Goal: a mean nearest-neighbour distance of 2.516 Å, within 0.030 Å, among 11 crystals of space group Pm. Candidates are calculated singly with PBEsol in the unnamed code. The mean atomic mass of each candidate is already known and is listed below.

```
candidate    mean atomic mass (u)
SiGe5N8                        36
MnPb3Te2Se2                   136
VSiN2F2                        24
Ni3RuSi3Ge                     54
In6SbAs3P2                     91
Pd4Si3Ge                       73
CoIr3Si4                       93
Zn2Cd2TeS3                     72
Sc3AlN4                        27
Ca4Zr3HfS12                    50
Y2ScGaN4                       44
```

Earlier results hold a useful trend for crystals of space group Pm. Their mean nearest-neighbour distances mostly rise with their mean atomic masses, so a higher mean atomic mass points to a larger mean nearest-neighbour distance, and this guides the choice.

For the first candidate, SiGe5N8, the result is 1.807 Å. The value falls short of the target. A crystal with a higher mean atomic mass is next, CoIr3Si4 with 93 u, and it gives 2.353 Å. Below the target: the next choice is MnPb3Te2Se2, with a higher mean atomic mass of 136 u, giving 2.822 Å. Outcome of the search: no crystal found. The guiding rule, applied to the data collected, narrows the mean atomic mass of the wanted crystal to the range from 93 u to 136 u. No candidate left untried has a mean atomic mass inside it. Closest so far: CoIr3Si4, at 2.353 Å.